We vary the strain along [0001] under uniaxial stress for YSc2N3 (P-3m1). The goal is a volume per atom of 12.71 Å³, within 0.02 Å³. The calculations use PBE in the unnamed code. Settings in between cannot be run. The allowed settings are -2, -1, 0, +1 and +2 %.

The first run is at -1 %. It gives 12.48 Å³. The result so far is too low. We know that stretching a crystal usually gives it more volume. So the next run uses +1 %. It gives 12.64 Å³. A straight line through the last two runs reaches the target at about +1.9 %. The nearest available setting is +2 %. It gives 12.72 Å³. This value is close enough to the target. No further runs are needed.